Sought: a crystal, out of 11 silver-doped crystals, whose change in volume per atom is within 0.20 % of 2.66 %. Method: PBE. Program: VASP 6.6.1. One candidate per run. Table: distance to the site's neighbours of the candidates, from earlier calculations.

| candidate | crystal structure | defect | mean distance to neighbours (Å) |
|---|---|---|---|
| Mg7Ti | P-6m2 | Ag-doped, cell of 24 atoms | 3.0883 |
| Cr2CuS4 | spinel | Ag-doped, cell of 28 atoms | 2.4229 |
| SrCu2Sb2 | Cmme | Ag-doped, cell of 30 atoms | 2.8434 |
| SnSiO4 | Cmmm | Ag-doped, cell of 24 atoms | 2.1073 |
| MgGeN2 | R-3m | Ag-doped, cell of 28 atoms | 2.3059 |
| LaAu2Si2 | I4/mmm | Ag-doped, cell of 25 atoms | 2.6314 |
| Mg2Cd4SeS5 | P3m1 | Ag-doped, cell of 36 atoms | 2.5954 |
| SrLi4S2Br2 | P4/mmm | Ag-doped, cell of 36 atoms | 2.3713 |
| Hg2TeSe | R3m | Ag-doped, cell of 28 atoms | 2.7154 |
| MnPt3 | Cu3Au type | Ag-doped, cell of 32 atoms | 2.8215 |
| LiIn2Ru | Heusler | Ag-doped, cell of 32 atoms | 2.8033 |

In earlier results for silver-doped crystals, distance to the site's neighbours and change in volume per atom mostly move in opposite directions, with a larger distance to the site's neighbours corresponding to a smaller change in volume per atom. Candidates are chosen accordingly. First, Ag-doped MnPt3 is calculated, giving 0.56 %. Too low. Moving to a smaller distance to the site's neighbours, Ag-doped Mg2Cd4SeS5 (2.5954 Å) is calculated next and gives 0.17 %. The rule fails for Ag-doped Mg2Cd4SeS5, whose result is further from the target. The distance to the site's neighbours is not all that counts. Since the result falls short of the target, the search turns to Ag-doped SrLi4S2Br2, whose distance to the site's neighbours is smaller, at 2.3713 Å. Its result is 0.97 %. The value is below the target. The next candidate, Ag-doped SnSiO4, has a smaller distance to the site's neighbours (2.1073 Å) and gives 5.45 %. By a linear estimate, the target corresponds to a distance to the site's neighbours of roughly 2.2717 Å. Of those left, Ag-doped MgGeN2, at 2.3059 Å, is the closest and yields 2.67 %. This meets the target within the tolerance, and the search among the crystals ends here.